The aim is to locate the share of Sb replaced by Bi for which VFeSb (half-Heusler) has a shear modulus of 65 GPa, accurate to 2 GPa, and unnamed-code calculations at the PBEsol level serve this purpose. In practice this question can only be addressed at 0, 25, 50, 75 and 100 %, since these are the only settings at which runs are possible.

The first run, at 25 %, gives 55 GPa.

Being too low, the value calls for a second run to find the direction, and at 75 % this yields 32 GPa.

A straight line through the last two runs reaches the target at about 3 %, and the nearest available setting, 0 %, gives 64 GPa.

As this result falls within the tolerance around the target of 65 GPa, the search stopped at this point.